The task is to find, among 16 crystals that contain tin, a crystal with a formation energy of -0.49 eV/atom, give or take 0.07 eV/atom. We compute the candidates one by one with revTPSS in VASP.

Here is the volume per atom of each candidate, taken from earlier calculations.

| candidate | structure | volume per atom (Å³) |
|---|---|---|
| Sn3Te2S | P-3m1 | 28.9 |
| InSn | NiAs type | 28.2 |
| Zn2Hg2SnS5 | Imm2 | 23.5 |
| Ni2Sn | P6_3/mmc | 13.4 |
| Ge5Sn3 | P-43m | 27.5 |
| AgSn | P4mm | 21.1 |
| SiSn | wurtzite | 27.1 |
| Mg4ZrSi2SnN8 | P1 | 12.4 |
| CdCuSnO3 | Pmm2 | 17.8 |
| GeSn3C4 | P-43m | 15.1 |
| SiSn7 | P-43m | 32.9 |
| Ga2Sn | P6_3/mmc | 20.8 |
| Ge2SnO6 | C2/c | 13.3 |
| GeSn | C2/m | 22.5 |
| Ge7Sn5 | C2 | 24.0 |
| TiGe4SnO12 | C2 | 13.3 |

Earlier results for crystals that contain tin show that a larger volume per atom mostly goes with a higher formation energy. This guides the choice.

For Ge5Sn3, the first candidate, the formation energy is 0.03 eV/atom.

Above target. GeSn has a smaller volume per atom, 22.5 Å³, and gives 0.01 eV/atom.

The value is above the target. We move to a smaller volume per atom and try CdCuSnO3 (17.8 Å³), which gives -0.80 eV/atom.

Fitting a straight line to the last two results points to about 19.6 Å³ in volume per atom. Among those left, Ga2Sn is nearest with 20.8 Å³. Its result is -0.02 eV/atom.

No crystal was found. The wanted volume per atom should fall between 17.8 Å³ and 20.8 Å³, going by the results and the rule behind the search. None of the remaining candidates falls there. CdCuSnO3 came closest, with -0.80 eV/atom. The target was -0.49 eV/atom.